This page records a search for the biaxial strain in the (0001) plane at which the volume per atom of TiNbC (P3m1) comes to 13.48 Å³, with a tolerance of 0.02 Å³. All runs use PBE in VASP. Any answer must be taken from the settings that can actually be run, which are -1.5, -1, -0.5 and 0 %.

At 0 %, the first value obtained is 13.59 Å³.

As stretching a crystal usually gives it more volume, and the result so far is too high, −0.5 % is tried next. It yields 13.49 Å³.

That is within the tolerance, and the search is complete.